Search over biaxial strain in its plane for a wanted film height of HfSiTe (single layer)

Sought: the biaxial strain in its plane at which HfSiTe (single layer) has a film height of 6.908 Å, within 0.006 Å. Calculations with r2SCAN in VASP. The available settings are limited to 0, +0.5, +1 and +2 %.

At +2 %: 6.856 Å.
Since the first run, at an extreme setting, fell short, the remaining candidates all lie on one side. +0.5 % gives 6.945 Å.
By a straight line through the last two runs, the target lies at about +1.12 %. Run at +1 %, the nearest available: 6.911 Å.
The search is complete after three runs, as this result lies within tolerance.